# Si3Ge3Sn2 (Pm): finding the biaxial strain in the (001) plane that gives a chosen volume per atom

Which biaxial strain in the (001) plane gives Si3Ge3Sn2 (Pm) a volume per atom of 24.4 Å³, within 0.1 Å³? To find out, we ran PBE calculations in VASP 6.6.1 at several settings. Only the settings -2.4, -1.2, 0, +1.2 and +2.4 % were available for the runs.

The initial setting is -1.2 %, and it gives 24.9 Å³.

Because stretching a crystal usually gives it more volume, a result that is too high tells us which side of the range to try next. We therefore choose -2.4 % and obtain 24.4 Å³.

This is within the tolerance of the target, so the search ends here.